Search among 11 crystals of two elements for a maximum zone-centre phonon frequency without LO shift of 219 cm⁻¹, within 20 cm⁻¹. Method: r2SCAN in the unnamed plane-wave code, one candidate per run.

The volume per atom of each candidate is known from earlier calculations:

| candidate | structure | volume per atom (Å³) |
|---|---|---|
| V2W | cubic Laves | 14.059 |
| CoSn2 | I4/mcm | 18.012 |
| SnBi | I-4m2 | 30.916 |
| AgSn | P-3m1 | 22.455 |
| NbMo | CsCl type | 16.680 |
| MgB2 | P6/mmm | 9.549 |
| ReO3 | ReO3 type | 13.147 |
| Th2Ga | I4/mcm | 27.719 |
| LiIn2 | CdI2 type | 22.687 |
| In3Cu2 | P-3m1 | 19.251 |
| In3Sn | C2/m | 26.666 |

Earlier results for crystals of two elements show that those with a larger volume per atom mostly have a lower maximum zone-centre phonon frequency without LO shift. This guides the choice of candidates. Candidate 1, In3Cu2: maximum zone-centre phonon frequency without LO shift 168 cm⁻¹. Below target. CoSn2, whose volume per atom is smaller at 18.012 Å³, gives 226 cm⁻¹. This crystal satisfies the search for 219 cm⁻¹. Total: two runs.